# Finding the pressure that gives Ti2InC (P6_3/mmc) a chosen density

Which pressure gives Ti2InC (P6_3/mmc) a density of 6.268 g/cm³ within 0.030 g/cm³? Runs with CHGNet 0.3.0 in the chgnet package answer this. Of all settings, only 0, 3, 6, 9 and 12 GPa can be used for runs.

First run at 0 GPa gives 6.022 g/cm³. Current value: too low. Because pressure raises the density, the search moves to 6 GPa and obtains 6.329 g/cm³. Since the target falls between the runs at 0 GPa and 6 GPa, 3 GPa is next. It gives 6.180 g/cm³. The available settings cannot reach 6.268 g/cm³ within tolerance. It falls between the results for the neighbours 3 GPa and 6 GPa, of which 6 GPa is nearer at 6.329 g/cm³. Linear interpolation suggests a setting of about 4.8 GPa.

Below are all runs, in the order they were made.

| pressure (GPa) | density (g/cm³) |
|---|---|
| 0 | 6.022 |
| 6 | 6.329 |
| 3 | 6.180 |